The aim is to find which of 9 crystals that contain silver has an elastic constant C33 of 93.8 GPa, within 3.0 GPa. The elastic constant C33 is calculated for one candidate at a time, with PET-MAD-S 1.6 in UPET 0.3.1. Earlier calculations give the formation energy of every candidate. These values are collected in the table below.

| candidate | structure | formation energy (eV/atom) |
|---|---|---|
| ZrAg | P4/nmm | -0.127 |
| NaAgIBr | R3m | -1.102 |
| ZnInAg6 | P4/mmm | -0.020 |
| Cs2AgAsCl6 | P4/mmm | -1.390 |
| Cs2AgAsBr6 | P4/mmm | -1.245 |
| InAg2Sn | P-6m2 | 0.083 |
| ScAg3Bi2Se6 | P-3m1 | -0.628 |
| Cu2AgPSe4 | I-42m | -0.203 |
| Li4AgCl5 | I4/mmm | -1.781 |

The choice of candidates rests on earlier results for crystals that contain silver. In these, the elastic constant C33 is mostly higher where the formation energy is higher.

The first candidate is ScAg3Bi2Se6. Its elastic constant C33 comes out as 76.5 GPa. Since the result is too low, Cu2AgPSe4 is chosen next for its higher formation energy of -0.203 eV/atom. It yields 71.0 GPa. The rule of thumb fails for Cu2AgPSe4, whose result moved away from the target. The formation energy does not determine everything. Being below the target, this calls for a candidate with a higher formation energy. ZnInAg6, at -0.020 eV/atom, gives 94.2 GPa. The target is reached with ZnInAg6, which gives 94.2 GPa, after three runs.